Using PET-OMAD-S in UPET, candidates from 13 phosphorus-doped crystals are calculated one after another until one has a change in volume per atom of 3.3 %, within 0.2 %. Known distance to the site's neighbours of the candidates, from earlier calculations, is listed below.

| candidate | crystal structure | defect | mean distance to neighbours (Å) |
|---|---|---|---|
| SiGe3 | R3m | P-doped, cell of 28 atoms | 2.370 |
| Os2Si3 | Pbcn | P-doped, cell of 40 atoms | 2.639 |
| W2C | P-31m | P-doped, cell of 27 atoms | 2.298 |
| IrTeSe | R3 | P-doped, cell of 24 atoms | 2.456 |
| Cu4SbAs | P4mm | P-doped, cell of 24 atoms | 2.555 |
| Rh3Pb2S2 | R-3m | P-doped, cell of 28 atoms | 2.279 |
| Si5C | C2/m | P-doped, cell of 36 atoms | 1.901 |
| Nb2W3C2N3 | P3m1 | P-doped, cell of 40 atoms | 2.334 |
| PdSe2 | Pa-3 | P-doped, cell of 24 atoms | 2.395 |
| LiAsSe2 | C2/m | P-doped, cell of 32 atoms | 2.341 |
| Ta2GaC | P6_3/mmc | P-doped, cell of 32 atoms | 2.320 |
| Ga5BiAs4 | Imm2 | P-doped, cell of 30 atoms | 2.385 |
| KMo3Se3 | P6_3/m | P-doped, cell of 28 atoms | 2.505 |

Among phosphorus-doped crystals, a larger distance to the site's neighbours has mostly gone with a smaller change in volume per atom in earlier results, and the choice follows this. For P-doped Rh3Pb2S2, the first candidate, the result is -0.4 %. Too low, so next is P-doped Si5C, with its smaller distance to the site's neighbours (1.901 Å). It comes out at 3.2 %. With this result the search is complete: this crystal meets 3.3 %.